The aim was to identify the share of Li replaced by K at which LiBr (rock salt) has a shear modulus of 10.8 GPa, within 0.5 GPa. To this end, PBEsol calculations were carried out with Quantum ESPRESSO. No runs are possible at settings other than 0, 25, 50, 75 and 100 %.

The search was started at 25 %, where 13.1 GPa was found. The value was too high. To establish the direction of the change, a further run was carried out at 0 %, which gave 19.1 GPa.

Since the previous change moved the result away from the target, the next run was made on the opposite side, at 50 %, yielding 10.5 GPa. Agreement within the tolerance was thereby reached after three runs, and the search was ended.

A complete list of the runs, given in the order of execution, is provided in the table below.

| share replaced (%) | shear modulus (GPa) |
|---|---|
| 25 | 13.1 |
| 0 | 19.1 |
| 50 | 10.5 |